Among 9 crystals of two elements, a crystal with a band gap of 0.66 eV ± 0.10 eV is sought. Candidates are calculated one after another using VASP at the LAK level. The crystal structures used here had previously been relaxed with r2SCAN+rVV10. Known values of the mean atomic mass for all candidates are given in the following table.

\begin{tabular}{lrr}
\hline
candidate & structure & mean atomic mass (u) \\
\hline
WTe2 & R3m & 146.35 \\
Te2C & rutile & 89.07 \\
Se2C & Pa-3 & 56.65 \\
Se2C & Pna2\_1 & 56.65 \\
CO2 & rutile & 14.67 \\
AuN2 & Fmmm & 74.99 \\
MoTe2 & P6\_3/mmc & 117.05 \\
SnCl2 & fluorite & 63.20 \\
CS2 & rutile & 25.38 \\
\hline
\end{tabular}

In earlier results for crystals of two elements, the mean atomic mass and the band gap mostly move in opposite directions: a higher mean atomic mass goes with a smaller band gap. This trend is used in selecting the next candidate. The search begins with Se2C (Pa-3), giving 2.61 eV. As the last result is too high, Te2C, with a higher mean atomic mass (89.07 u), was calculated next and gave 0.72 eV. The value falls within the tolerance, so the search was stopped at this crystal.